In this exercise, the strain along [0001] under uniaxial stress is varied until the mean nearest-neighbour distance of SiGe3 (P-6m2) equals 2.414 Å within 0.001 Å. The values are calculated with Tersoff using LAMMPS. Only the settings -2, -1, 0, +1 and +2 % may be used for runs. Intermediate values are not accessible.

At -2 %, the initial run gives 2.396 Å. We know from physics that stretching a crystal usually moves its atoms apart. With the present value too low, the appropriate next setting is 0 %, and the calculation there gives 2.409 Å. Drawing a straight line through the two most recent points, we expect the target at roughly +0.8 %. The closest setting we can use is +1 %. It gives 2.414 Å. The result therefore meets the target within the tolerance. In total, three runs were needed.